Tuning the volume per atom of Al4AsP3 (Pm) through the biaxial strain in the (100) plane

To find the biaxial strain in the (100) plane at which Al4AsP3 (Pm) attains a volume per atom of 21.263 Å³, within 0.040 Å³, we performed a series of GFN1-xTB calculations with tblite. Since runs are possible only at -1.5, -0.75, 0, +0.75 and +1.5 %, the answer is restricted to these values.

At -1.5 %, the initial run gives 21.046 Å³. It is known that stretching a crystal usually gives it more volume. As the current result was too low, this pointed to 0 % as the next setting, and the run there gave 21.447 Å³. Drawing a straight line through the last two points suggests that the target is reached at roughly -0.69 %. At the nearest available setting, -0.75 %, the calculation yields 21.247 Å³. The calculation at -0.75 % gives 21.247 Å³, which satisfies the target of 21.263 Å³. In total, three runs were needed.

The following table reports each of these runs in turn, following the order in which they were performed.

| strain (%) | volume per atom (Å³) |
|---|---|
| -1.5 | 21.046 |
| 0 | 21.447 |
| -0.75 | 21.247 |